Which of 11 films with (11-20) faces has an ionisation energy of 5.275 eV, within 0.050 eV? The ionisation energy is calculated for one candidate at a time with PW91 in SIESTA. All structures used here had previously been relaxed with PBEsol.

The following values of band gap come from earlier calculations on the candidates.

| candidate | crystal structure | film | band gap (eV) |
|---|---|---|---|
| ZnSnSbAs(11-20) | R3m | 8.5 Å | 0.3 |
| Pb5TeSeS3(11-20) | R3m | 8.6 Å | 1.2 |
| ScZnInO4(11-20) | R3m | 5.1 Å | 1.8 |
| Cd5SeS4(11-20) | R3m | 4.2 Å | 2.3 |
| GaIn2SbAs2(11-20) | P3m1 | 6.5 Å | 0.3 |
| B2PN(11-20) | R3m | 7.2 Å | 0.2 |
| KNaI2(11-20) | R-3m | 4.7 Å | 4.0 |
| MgZnCd2S4(11-20) | P3m1 | 8.0 Å | 2.5 |
| VGaC2(11-20) | P6_3mc | 6.6 Å | 0.5 |
| Si(11-20) | P6_3/mmc | 9.6 Å, H-capped | 1.4 |
| HgCdSe2(11-20) | P3m1 | 4.3 Å | 2.1 |

For films with (11-20) faces, earlier results suggest that the ionisation energy is mostly higher where the band gap is larger. The choice of candidates follows this trend. The first candidate is Si(11-20), with an ionisation energy of 4.843 eV. The result is below the target. The next candidate, Cd5SeS4(11-20), has a larger band gap of 2.3 eV and gives 5.833 eV. Joining the last two results with a straight line points to a band gap of roughly 1.8 eV. Of those left, ScZnInO4(11-20), at 1.8 eV, is nearest. It gives 5.294 eV. This is the crystal the search was looking for, found after three runs.